This section seeks, among 12 crystals of space group C2/m, a crystal whose density equals 5.86 g/cm³ to within 0.10 g/cm³, with each candidate calculated in turn using PBE+D3(BJ) as implemented in VASP.

Already known for each candidate is the mean atomic mass, which the following table lists.

```
candidate	mean atomic mass (u)
VPt2S6	70.4
GaCl3	44.0
CuBiCl4	69.1
AlAuCl4	61.0
W2SeS3	90.5
Bi4Sb2Te9	148.5
HfSn2S6	67.6
Sb2AsPF	73.7
ZrHfSe4	97.6
Ni3CuI8	104.6
VPtSe2S2	78.0
GaCuI4	106.8
```

The choice of candidates is guided by earlier results for crystals of space group C2/m, in which the density is mostly higher where the mean atomic mass is higher.

Starting with Bi4Sb2Te9, the calculation gives a density of 7.49 g/cm³. Since this is too high, a crystal with a lower mean atomic mass is taken next: GaCuI4, with a mean atomic mass of 106.8 u, which gives 5.81 g/cm³. With this result, the crystal in question is identified as the one that was sought, after two runs in total.